Search among crystals of space group I-4 for a crystal with a set formation energy

It is to be found which of 8 crystals of space group I-4 reaches a formation energy of -0.5859 eV/atom to within 0.1000 eV/atom. For this, MACE-MPA-0 calculations in MACE 0.3.16 are run on one candidate at a time. The volume per atom of each candidate, as known from earlier calculations, is listed in the following table.

| candidate | volume per atom (Å³) |
|---|---|
| SrCaTiSnO6 | 12.56 |
| YTaSi2O8 | 10.29 |
| RbLaAu4O8 | 15.12 |
| Al4SbAs2P | 23.94 |
| Zr2HfNbO8 | 11.51 |
| SrZrHfPbO6 | 14.31 |
| BaSrZrTiO6 | 13.80 |
| AlGaSe5 | 25.97 |

Earlier results for crystals of space group I-4 show that those with a larger volume per atom mostly have a higher formation energy. This trend is used to guide the choice of candidates. A first calculation was made for SrCaTiSnO6, giving -2.8200 eV/atom. To bring the result up, a candidate with a larger volume per atom is needed. The next calculation is for Al4SbAs2P, with a volume per atom of 23.94 Å³, and gives -0.4132 eV/atom. Since the result was too high, RbLaAu4O8 was chosen next for its smaller volume per atom of 15.12 Å³. A value of -1.0843 eV/atom was obtained. At this stage the search is considered complete, with no crystal found. The results so far, read together with the search rule, point to a volume per atom between 15.12 Å³ and 23.94 Å³. No untried candidate is located in that range. Of all the results, the one for Al4SbAs2P came closest, at -0.4132 eV/atom. The total effort amounted to three runs.